Among 8 point defects in crystals that contain niobium, the aim is to find one with a maximum gap near the Fermi level of 2.740 eV, within 0.050 eV, by calculating the maximum gap near the Fermi level with LDA in the unnamed plane-wave code for one candidate after another.

The distance to the site's neighbours of each candidate is known from earlier calculations and is listed below.

| candidate | crystal structure | defect | mean distance to neighbours (Å) |
|---|---|---|---|
| Li2NbBiO6 | R-3 | 25% Sn | 2.05 |
| TaNb2VO10 | Amm2 | 25% Ti | 1.87 |
| LiNbO2 | P6_3/mmc | P-doped, cell of 32 atoms | 2.29 |
| Ta3NbO10 | Pm | 10% F | 2.04 |
| Cs2Nb2I3Br3 | Amm2 | Se-doped, cell of 30 atoms | 2.59 |
| LaYNb2O8 | C2 | Mo-doped, cell of 24 atoms | 1.86 |
| LiNbO3 | R3c | 12.5% K | 2.47 |
| Ti2NbVO8 | Cm | Pb-doped, cell of 36 atoms | 2.40 |

The choice is guided by earlier results for point defects in crystals that contain niobium: in these, a larger distance to the site's neighbours mostly comes with a smaller maximum gap near the Fermi level.

Calculated first, P-doped LiNbO2 gives 1.359 eV. Since the result is too low, the next candidate has a smaller distance to the site's neighbours. This is Mo-doped LaYNb2O8, at 1.86 Å, and it gives 2.736 eV. Since this is within the tolerance of the target value, this crystal is the one that was looked for, found after two runs.